### CdS (wurtzite): finding the thickness of a film with (10-10) faces that gives a chosen electron affinity

I looked for the thickness of a film with (10-10) faces at which CdS (wurtzite) has an electron affinity of 3.684 eV, allowing 0.040 eV either way, and used PBE in VASP 6.6.1 for every run. I took the crystal structures as relaxed with PBEsol and did not relax them again. Runs can be done at 3.6, 7.2, 10.7 and 14.3 Å and at no other setting.

The first run, at 10.7 Å, gave 4.365 eV. The result lies above the target, but one run says nothing about the direction, so I added a run at 3.6 Å. That gave 3.657 eV. Since this lies within the tolerance, no further runs were needed. The search took two runs in total.